This entry seeks the biaxial strain in the (010) plane at which Zn3SeS2 (Imm2) has a density of 4.774 g/cm³. A deviation of 0.010 g/cm³ is accepted. The runs use PBEsol in VASP. Runs are available only at the following settings: -3, -2, -1 and 0 %.

A first calculation at 0 % yields 4.638 g/cm³. It is known that stretching a crystal usually lowers its density. The value reached so far is too low. The next run therefore uses -1 %. Its result is 4.695 g/cm³. A straight line through the last two runs reaches the target at about -2.4 %. The nearest available setting is -2 %. It gives 4.752 g/cm³. More of the same change is needed. At -3 % the value is 4.808 g/cm³. The settings -3 % and -2 % are neighbours among those available. The target of 4.774 g/cm³ lies between their results. Neither result is within the tolerance. The closer of the two is -2 %, with 4.752 g/cm³. A straight line between the two results reaches the target at about -2.4 %.

Every run is listed in the table that follows. The rows keep the order in which the runs were made.

```
strain (%)	density (g/cm³)
0	4.638
-1	4.695
-2	4.752
-3	4.808
```